I have 10 crystals of space group P-3m1 to choose from and want one with a maximum zone-centre phonon frequency without LO shift of 675.51 cm⁻¹, within 20.00 cm⁻¹. The maximum zone-centre phonon frequency without LO shift is calculated with PBE in the unnamed plane-wave code, candidate by candidate.

Earlier calculations give the bulk modulus of each candidate, listed in the table below.

```
candidate     bulk modulus (GPa)
Ba3ZrSn2O9                   140
BaSrSi4                       53
ScAlAg2O4                    134
K3IBr2                        12
CuPd3Sn4                      96
GaIn2SbAs2                    57
Cs2RbGe3I9                    18
ZnPb2Te2Se                    45
BaSr2MgGe2O8                  88
NbMoN2                       327
```

Within crystals of space group P-3m1, the earlier data show that a higher bulk modulus usually means a higher maximum zone-centre phonon frequency without LO shift. This guides which crystal I look at next. First I calculate BaSrSi4, which gives 399.09 cm⁻¹. Since the value is too low, I choose a crystal with a higher bulk modulus, namely Ba3ZrSn2O9 at 140 GPa. Its result is 737.41 cm⁻¹. A linear estimate based on the last two results points to a bulk modulus of about 124 GPa. With 134 GPa, ScAlAg2O4 is the closest candidate left. It gives 684.62 cm⁻¹. This is the crystal I was looking for, so the search ends here.